### Search over strain along [010] under uniaxial stress for a target density in Pd3P (Pnma)

We looked for the strain along [010] under uniaxial stress at which Pd3P (Pnma) has a density of 10.14 g/cm³, to within 0.01 g/cm³, using PBEsol in VASP. Calculations could be set up at -1.6, -0.8, 0, +0.8 and +1.6 % and at no other settings.

At -1.6 %, the first calculation gave 10.23 g/cm³. Because stretching a crystal usually lowers its density and the last result was too high, the next setting followed directly: 0 %. Its run gave 10.19 g/cm³. Drawing a straight line through the last two results put the target near +2.00 %. The closest setting we could use was +1.6 %. It gave 10.14 g/cm³. The value was within the tolerance, so we stopped after three runs.